We search among 11 crystals that contain oxygen for one with a density of 9.62 g/cm³. A difference of 0.10 g/cm³ is allowed. Each candidate is calculated in turn with PBE+D3 in SIESTA. Each candidate's mean atomic mass is known in advance. It is listed below.

```
candidate            mean atomic mass (u)
MgZn2CdO4 (Cm)                       41.4
MgZn2SnO4 (P1)                       42.2
MgZn2CdSi2O8 (C2/m)                  32.3
Pb2O3 (Cmcm)                         92.5
LiAlO2 (R-3m)                        16.5
BaSrH3NO6 (P-6)                      28.2
InAgP2O6 (C2)                        38.1
La2O3 (P-3m1)                        65.2
Si2GeSnO8 (Pmmm)                     31.3
SiGe2SnO8 (P2)                       35.0
CdBiBrO2 (P2_1/m)                    86.7
```

We choose the next candidate with a rule from earlier results. For crystals that contain oxygen, the density is mostly higher when the mean atomic mass is higher.

1. We start with InAgP2O6. The result is 4.93 g/cm³.
2. The result is too low. A crystal with a higher mean atomic mass should help. We choose CdBiBrO2, at 86.7 u, and get 6.85 g/cm³.
3. This is too low. So we pick a crystal with a higher mean atomic mass: Pb2O3, with 92.5 u. It gives 9.64 g/cm³.

It is within the tolerance, so the search ends with this crystal.